# Finding the isotropic strain that gives Cr2GeC (P6_3/mmc) a chosen volume per atom

Using PBEsol in the unnamed code, we look for the isotropic strain that brings the volume per atom of Cr2GeC (P6_3/mmc) to 9.7 Å³, within 0.1 Å³. The answer has to come from a fixed set of settings, because runs are possible only at -3.59, -1.95, 0 and +1.28 %.

We start with 0 % and obtain 10.8 Å³.

The value so far is too high. Since a stretched lattice has more volume per atom, we move to -3.59 %, which gives 9.7 Å³. We are now within the tolerance, so no further run is needed. The search takes two runs in total.